Using PBE in VASP, we look for the biaxial strain in the (0001) plane at which YFe3 (R-3m) reaches a volume per atom of 15.111 Å³, allowing 0.020 Å³ either way. Only a fixed set of settings is available for runs, namely -2.4, -1.6, -0.8 and 0 %.

At −0.8 %, the first calculation gives 14.954 Å³. So far the result is too low. The physics helps here: stretching a crystal usually gives it more volume. Following that, we go to 0 %, which gives 15.115 Å³. That lands within the tolerance, so we are done after two runs. For reference, interpolation between the runs gives about −0.020 % for exactly 15.111 Å³.